Question: at which share of As replaced by P does the band gap of Al2Ga2InAs5 (Cm) reach 1.04 eV, within 0.04 eV? We answer it with calculations using r2SCAN in VASP 6.6.1. Before these calculations, the structures had been relaxed with PBE. The available settings are 0, 20, 60, 80 and 100 %. There are no runs at any other setting.

The first calculation, at 100 %, yields 1.86 eV. We started at one end of the settings and landed too high. So the search continues on the only side left, with 60 %, giving 1.74 eV. Same direction, one step further: 20 %, with 1.22 eV. On a straight line through the last two results, the target sits at about 6 %. At 0 %, the nearest setting, we get 1.02 eV. This lies within the tolerance of the target, and the search is done.